Matching a wanted ionisation energy within films that contain antimony

Among 12 films that contain antimony, find one with an ionisation energy of 4.787 eV (tolerance 0.020 eV). Calculations: PW91 in GPAW, one candidate per run. All structures had been relaxed with PBEsol before these runs. Each candidate's band gap, from earlier calculations:

```
candidate,crystal structure,film,band gap (eV)
In6Sb2AsP3(010),Cm,13.0 Å,0.7
GaSb(10-10),wurtzite,14.9 Å,0.4
Al3GaSb3P(010),Cm,8.5 Å,0.8
AlGaInSb3(11-20),P3m1,4.4 Å,1.2
InAlSb2(11-20),R3m,9.0 Å,0.8
GaInSb2(11-20),P3m1,8.9 Å,0.9
K3Sb(110),Fm-3m,11.9 Å,0.4
InSb(10-10),wurtzite,15.9 Å,0.4
GaInSbP(11-20),R3m,8.4 Å,0.9
Al2SbP(11-20),R3m,8.2 Å,0.9
Al2Ga2In2Sb3As3(100),–,"8 Å, Sb at the surface",0.4
Al2Ga3InSb6(10-10),P31m,13.1 Å,0.8
```

Earlier results for films that contain antimony show that a larger band gap mostly goes with a higher ionisation energy, which guides the choice here.

First up: AlGaInSb3(11-20), giving 4.963 eV.

Too high. A smaller band gap should help, so GaInSb2(11-20) (0.9 eV) comes next and yields 4.798 eV.

That is the one, so no further candidates need to be checked.